Target for this search: a band gap of 5.3 eV, within 0.2 eV, among 17 crystals that contain potassium. Candidates are calculated in turn with PBE0@PBE in GPAW. Relaxation of the structures had been done with r2SCAN before this step. Known values of mean atomic mass for the candidates are collected below.

| candidate | structure | mean atomic mass (u) |
|---|---|---|
| K2Te | antifluorite | 68.60 |
| KLaSn2O6 | Fm-3m | 51.14 |
| CsK2Bi | Heusler | 105.02 |
| K2PdBr4 | P4/mmm | 72.03 |
| KLi2InF6 | Fm-3m | 28.18 |
| K2SnCl6 | Fm-3m | 45.51 |
| K2PtBr6 | Fm-3m | 83.63 |
| K2GeSnCl6 | Pm | 48.22 |
| K2PdF4 | P4/mmm | 37.23 |
| KNa5Sb2 | P3m1 | 49.70 |
| K2TeBr6 | Fm-3m | 76.14 |
| KIn2MoF6 | Fm-3m | 47.87 |
| K2HBrO | P2_1/m | 35.02 |
| KSrZrNbO6 | F-43m | 40.68 |
| K2CdSe2O6 | R-3m | 40.41 |
| KAlSnO4 | P31c | 35.54 |
| K2TaNbO6 | R3m | 44.80 |

For crystals that contain potassium, earlier results indicate that band gap mostly falls where mean atomic mass is higher. The search uses this to pick candidates. The first candidate is KSrZrNbO6, with a band gap of 5.0 eV. Too low. Next is K2PdF4, whose mean atomic mass of 37.23 u is lower, with a result of 4.0 eV. This moved away from the target. Clearly mean atomic mass is not the only factor, as K2PdF4 shows, and the search continues. Since the result is too low, KLi2InF6 is chosen next for its lower mean atomic mass of 28.18 u, and it gives 7.1 eV. Joining the last two results by a straight line gives a mean atomic mass of about 33.43 u. K2HBrO, with 35.02 u, is nearest among those left and yields 6.1 eV. Since the result is too high, KAlSnO4 is chosen next for its higher mean atomic mass of 35.54 u, and it gives 5.2 eV. That matches 5.3 eV closely enough, so the search stops after five runs.